It is to be determined at which biaxial strain in the (001) plane a density of 7.494 g/cm³ ± 0.020 g/cm³ is obtained for NiRuSi2 (P2_1). PBEsol calculations are run in VASP for this. No settings other than -2, -1, 0, +1 and +2 % are accessible for the runs.

A first run at -2 % gives 7.653 g/cm³. It is known that stretching a crystal usually lowers its density. With the current value too high, the search was therefore moved to -1 %, which gave 7.575 g/cm³. The last two runs are joined by a straight line, which meets the target at about 0.0 %. The nearest setting, 0 %, gives 7.495 g/cm³. The result lies close enough to the target, and no further runs are needed. In total, three runs were made.